# Searching crystals that contain strontium for a chosen Debye temperature

Candidates are calculated one after another until one has a Debye temperature of 296.33 K, within 20.00 K. The pool holds 14 crystals that contain strontium. The method is SevenNet-0+D3(BJ) in SevenNet. The volume per atom of every candidate is known from earlier calculations. It is listed below.

```
candidate,structure,volume per atom (Å³)
BaSrCa2F8,P2/m,15.970
Na2Sr6BiSbO12,R-3,15.033
BaSrF4,Fd-3m,18.535
Sr2TaInO6,P4/mmm,13.880
Sr4ZrTi3O12,Im-3m,12.646
Sr2ScTaO6,C2/m,13.199
SrLi3InTe4,P-43m,32.755
Sr2ZrTiO6,Amm2,13.542
Sr2NiSeO6,I4/m,11.751
Sr2SnPbO6,C2/m,14.338
SrTaNO2,P4mm,13.363
SrTaSbO6,F-43m,13.743
BaSrZr2O6,Fm-3m,14.865
CsSrI3,cubic perovskite,51.596
```

For crystals that contain strontium, the volume per atom and the Debye temperature tend to move in opposite directions. A larger volume per atom usually means a lower Debye temperature. The search uses this pattern. The first candidate is Sr2ZrTiO6. Its Debye temperature comes out as 420.02 K. The value is too high. The search moves to a larger volume per atom. For BaSrF4, with 18.535 Å³, the result is 289.62 K. With this result the search is complete after two runs. This crystal is the answer.